## Ga3In3AsP5 (Cm): adjusting share of Ga replaced by Al to reach a chosen band gap

This search fixes the share of Ga replaced by Al for which Ga3In3AsP5 (Cm) reaches a band gap of 1.18 eV, give or take 0.04 eV. Calculations: PBE, Quantum ESPRESSO. The setup allows runs at 0, 33.3, 66.7, 83.3 and 100 % and at no other settings.

We begin with 83.3 %, which yields 1.06 eV.

Below target, direction unknown. Second run at 100 %: 1.19 eV.

That lies close enough to 1.18 eV, and the search ends after two runs.

Between the runs, interpolation places exactly 1.18 eV at roughly 98.7 %.